Finding among crystals that contain cadmium a crystal with a given minimum direct gap

Which of 11 crystals that contain cadmium has a minimum direct gap of 1.22 eV, within 0.03 eV? The minimum direct gap is calculated for one candidate at a time with optB88-vdW in SIESTA. The calculations start from structures that were relaxed earlier with r2SCAN.

Each candidate's mean atomic mass is already known. The table below lists these values.

| candidate | structure | mean atomic mass (u) |
|---|---|---|
| CdSi2SnO6 | C2/c | 38 |
| ZnCd5S6 | P3m1 | 68 |
| Cd2TeS | Cm | 96 |
| Cd3TeSeS | Imm2 | 96 |
| ZnCdSnO4 | Pmma | 51 |
| GaIn3Cd2O8 | R-3m | 55 |
| ZnCd5Se6 | P3m1 | 92 |
| Cd5Se2S3 | Cm | 82 |
| ZnCd5Te6 | P3m1 | 116 |
| ZnCdTe2 | Cm | 108 |
| Mg2Cd2HgTeSe4 | C2 | 92 |

Earlier results for crystals that contain cadmium show that those with a higher mean atomic mass mostly have a smaller minimum direct gap. The next candidate is chosen with this in mind.

1. The search begins with CdSi2SnO6, which gives 3.16 eV.
2. The result is above the target. The search therefore moves to a crystal with a higher mean atomic mass, Cd3TeSeS (96 u), which gives 0.51 eV.
3. From the last two points, a straight line predicts a mean atomic mass of roughly 80 u. The nearest remaining crystal is Cd5Se2S3, with 82 u. It yields 0.85 eV.
4. The last two results, joined by a straight line, meet the target at a mean atomic mass of about 67 u. Of the remaining crystals, ZnCd5S6 (68 u) is closest. It gives 1.21 eV.

This crystal is the one that was looked for, so the search ends here.